**Screening crystals of four elements by mean nearest-neighbour distance**

The question is which of these 10 crystals of four elements has a mean nearest-neighbour distance of 2.214 Å, within 0.030 Å. The mean nearest-neighbour distance is calculated with revTPSS in VASP, one candidate at a time.

For each candidate the mean atomic mass is already available, as listed here.

```
candidate           mean atomic mass (u)
HfNb7C2N6 (Pmm2)                   58.56
Ca2ZrTiO6 (P4/mmm)                 31.52
Sr2TiSnO6 (P4/mmm)                 43.78
ZrTiCN (P4/mmm)                    41.28
Li2NbVO6 (Fm-3m)                   25.37
NaLiSb2Se4 (Pmm2)                  73.67
GaIn2SbAs2 (Imm2)                  95.16
TiTa2WO8 (Pm)                      60.13
W2SiGeO8 (Imm2)                    49.70
CdPbTeSe (P3m1)                   131.55
```

In earlier results for crystals of four elements, the mean atomic mass and the mean nearest-neighbour distance mostly rise together. A higher mean atomic mass therefore points to a larger mean nearest-neighbour distance, and that guides the choice.

First up is Sr2TiSnO6. Its mean nearest-neighbour distance comes out at 2.142 Å.

Too low. The next candidate is W2SiGeO8, whose mean atomic mass is higher at 49.70 u, and it gives 1.853 Å.

The result for W2SiGeO8 moved away from the target, against the rule of thumb, so the mean atomic mass is not all that matters here. The search goes on. To bring the value up, the next candidate has a higher mean atomic mass: NaLiSb2Se4 (73.67 u). The result is 2.802 Å.

The straight line through the two most recent results crosses the target at a mean atomic mass of about 58.82 u. HfNb7C2N6, at 58.56 u, is the closest candidate left and gives 2.221 Å.

That is within the tolerance, so this crystal is the one being looked for.